The question is at which strain along [0001] under uniaxial stress the mean nearest-neighbour distance of Ga3AlN4 (P3m1) reaches 1.9459 Å, within 0.0006 Å. Calculations with PBE in VASP 6.6.1 are used to answer it. No settings other than -1, 0, +1 and +2 % could be computed in this series.

Starting at 0 %, the calculation yielded 1.9417 Å. Given that stretching a crystal usually moves its atoms apart, a value that is too low indicates on which side the next setting should lie. Accordingly, +1 % was chosen and gave 1.9457 Å. The target is thus met within the tolerance, and the search concludes.